The target is a minimum direct gap of 1.864 eV ± 0.010 eV for ZnS (P6_3mc). The biaxial strain in the (0001) plane is varied and each setting is evaluated with PBE in VASP. Calculations are available only at the following settings: -1.6, -0.8, 0, +0.8 and +1.6 %.

Starting at -0.8 %, the calculation returns 2.048 eV. The value exceeds the target, and the direction of change is not yet known. A run at -1.6 % gives 2.060 eV. The change was in the wrong direction. Reversing to +0.8 % gives 1.952 eV. The change was in the right direction but insufficient. Continuing to +1.6 % gives 1.864 eV. The target of 1.864 eV is thus reached within tolerance after four runs.